Among 17 crystals that contain aluminium, we look for one whose Debye temperature comes to 418.54 K, with a tolerance of 20.00 K. We compute the Debye temperature candidate by candidate, using PET-OMat-S in UPET. Before the search, we collect the known mean atomic mass of every candidate in a table.

\begin{tabular}{lrr}
\hline
candidate & structure & mean atomic mass (u) \\
\hline
AlGa4As5 & R3m & 68.0 \\
TiAl3Ni4 & Im-3m & 45.4 \\
Al6Sb5P & Pmm2 & 66.8 \\
TaAl3Ni2 & P4/mmm & 63.2 \\
Li4Al2Ga2Te5Se3 & P1 & 68.5 \\
Al3NiAg2 & P4/mmm & 59.2 \\
Mn2Al & I4/mmm & 45.6 \\
AlGa2In3Sb6 & P31m & 103.5 \\
TiNb3Al2Cu6 & P-3m1 & 63.5 \\
AlCuPd2 & I4/mmm & 75.8 \\
Al6SbP5 & P3m1 & 36.5 \\
AlIn4AsN4 & Imm2 & 61.7 \\
HfTi3AlN3 & P-3m1 & 48.9 \\
K2NaAlP2 & Ibam & 31.7 \\
AlBSbAs & Pmm2 & 58.6 \\
Ta2NbAl9 & Fmmm & 58.1 \\
Al2InP3 & Cmc2\_1 & 43.6 \\
\hline
\end{tabular}

Earlier results for crystals that contain aluminium show that those with a higher mean atomic mass mostly have a lower Debye temperature. I use this to guide the choice. For the first candidate, Li4Al2Ga2Te5Se3, we obtain 210.83 K. With the result below the target, we turn to a lower mean atomic mass. The candidate Al2InP3 has a mean atomic mass of 43.6 u and gives 418.76 K. The search stops here, after two runs, because this crystal meets the target closely enough.